**Strain along [001] under uniaxial stress as a handle on the volume per atom of Y6ScGaN8 (C2/m)**

What we want is the strain along [001] under uniaxial stress at which Y6ScGaN8 (C2/m) has a volume per atom of 13.39 Å³, give or take 0.01 Å³. To find it, we run PET-OMat-S+D3(BJ) calculations in UPET. The runs available to us cover -1, -0.5, 0, +0.5 and +1 %, and nothing in between.

The first run, at 0 %, gives 13.42 Å³. Here is the reasoning. The value is too high, and stretching a crystal usually gives it more volume. Following that, we pick -1 % and get 13.35 Å³. A linear estimate from the last two runs points to about -0.43 %. Taking the nearest available setting, -0.5 %, we get 13.38 Å³. That is within the tolerance, so we stop.